### Finding the thickness of a film with (10-10) faces that sets the work function of PtTeSe (P-3m1)

The target is a work function of 4.98 eV for PtTeSe (P-3m1), with a tolerance of 0.01 eV. The thickness of a film with (10-10) faces is varied, and each setting is calculated with PBEsol in the unnamed plane-wave code. Only the values 6.8, 10.2, 13.6 and 17 Å can be sampled in the calculations.

At 17 Å, the first run gives 5.18 eV. Run one used the outermost setting, and the value came out too high. The remaining settings are all on one side. The search moved to 10.2 Å. This run gave 5.01 eV. The last change helped but fell short. At 6.8 Å, further along, the result is 4.98 eV. This value is close enough to the target. The search is complete after three runs.